Let's find which biaxial strain in the (0001) plane brings the strain normal to the plane of Sn3TeSe2 (P-3m1) to -0.740 %, within 0.200 %. The calculations use PBEsol in VASP. We can only run the calculation at a fixed set of settings, namely -1.5, -0.75, +0.75 and +1.5 %.

The first run, at -1.5 %, gives 1.679 %. The current value is too high. It is known that a crystal that is stretched in a plane usually gets thinner across it. Following that, the next setting is -0.75 %, with a result of 0.854 %. A linear estimate from the last two points puts the target near +0.70 %. So we go to +0.75 %, the closest available setting, and get -0.817 %. That is within the tolerance, so the search ends here, after three runs.